Finding the biaxial strain in the (0001) plane at which NaLiS2 (P3m1) reaches a target minimum direct gap

Which biaxial strain in the (0001) plane gives NaLiS2 (P3m1) a minimum direct gap of 1.126 eV, within 0.004 eV? Runs with PBEsol+D3 in SIESTA are carried out until this is settled. Runs are available at 0, +0.5, +1 and +1.5 % and at no other settings.

A first calculation is made at 0 %. The result is 1.093 eV. An extreme setting was tried first. Its result falls short of the target, which leaves settings on one side only. Next: +0.5 %, with 1.125 eV. This agrees with the target of 1.126 eV within the tolerance, which concludes the search after two runs.